### Searching among crystals that contain selenium for a prescribed formation energy

Which of 15 crystals that contain selenium has a formation energy of -0.6673 eV/atom, within 0.0500 eV/atom, is examined here with LDA in GPAW 26.7.0, the formation energy being calculated for one candidate at a time. Known values of the mean atomic mass for the candidates are collected in the following table.

```
candidate	structure	mean atomic mass (u)
InGeSbSe4	I-4m2	89.3
Mg6Te2SeS3	P3m1	48.0
Ga4TeSeS2	P3m1	68.7
TaNbV2Se8	C2/m	84.0
WSeS	P6_3mc	98.3
ZnBeTeSe	R3m	70.2
Hg2GeSe4	Aem2	112.8
SnPbTeSe	R3m	133.1
AlCdCuHgSe4	I-4	89.9
Zn5CdTeSe3S2	Cm	72.3
Mg8SeS7	P3m1	31.1
Pb2SeS	P-1	131.4
Sn2Pb2SeS3	Fmm2	103.4
GeSb2Te2Se2	I-4m2	104.2
Cs4WSeO6	P3	74.2
```

Among crystals that contain selenium, a higher mean atomic mass has been found in earlier results to go mostly with a higher formation energy, and the selection was guided accordingly.

1. Calculation of Mg8SeS7 as the first candidate yields -1.4808 eV/atom.
2. The result lies below the target. Accordingly, Cs4WSeO6, whose mean atomic mass of 74.2 u is higher, is calculated next and gives -1.8560 eV/atom.
3. Against the expected trend, Cs4WSeO6 gives a value further from the target. Evidently the mean atomic mass is not the sole factor, and further candidates are examined. To raise the result, a crystal with a higher mean atomic mass is selected: SnPbTeSe (133.1 u). Its calculation yields -0.3893 eV/atom.
4. Linear estimation based on the previous two results points to a mean atomic mass of about 121.9 u. Accordingly, Hg2GeSe4, with 112.8 u, is calculated next, giving -0.1879 eV/atom.
5. Contrary to expectation, the calculation of Hg2GeSe4 moves the result away from the target. The mean atomic mass is thus not all that counts, and the search is continued. To lower the result, a crystal with a lower mean atomic mass is selected: TaNbV2Se8 (84.0 u). Its calculation yields -0.6654 eV/atom.

The target of -0.6673 eV/atom is reached within the tolerance, and the search was completed after five runs with this crystal.